## Setting the strain along [010] under uniaxial stress to get the target volume per atom for Bi2Sb4Te7Se2 (C2/m)

I wanted to find the strain along [010] under uniaxial stress at which Bi2Sb4Te7Se2 (C2/m) has a volume per atom of 30.871 Å³ (tolerance 0.020 Å³), so I ran GPAW with PBE+D3(BJ) at several settings. Of all the settings, only 0, +0.8, +1.6 and +2.4 % are open to me for runs.

Starting at +0.8 %, I got a value of 30.914 Å³.

The last result was too high, and since stretching a crystal usually gives it more volume, 0 % was the sensible next setting. That run gave 30.834 Å³. I ended without a setting that works. 0 % and +0.8 % are adjacent settings whose results bracket 30.871 Å³, yet both miss the tolerance. 0 % comes closest at 30.834 Å³, and interpolating linearly puts the target near +0.37 %.